# Which strain along [100] under uniaxial stress gives SnPbSeS (Amm2) the wanted volume per atom

At what strain along [100] under uniaxial stress does the volume per atom of SnPbSeS (Amm2) reach 26.00 Å³, within 0.01 Å³? Calculations with r2SCAN+rVV10 in VASP answer this. Only -3, -2, -1 and 0 % can be used as settings.

Starting at 0 % gives a value of 26.29 Å³. A value that is too high calls for a change of setting. It is known that stretching a crystal usually gives it more volume. This points to -2 %. With -2 %, the value is 26.09 Å³. The last two points, joined by a straight line, meet the target at about -2.9 %. The closest setting on offer is -3 %. There the value is 26.00 Å³. The search ends here, after three runs. The result is within the tolerance.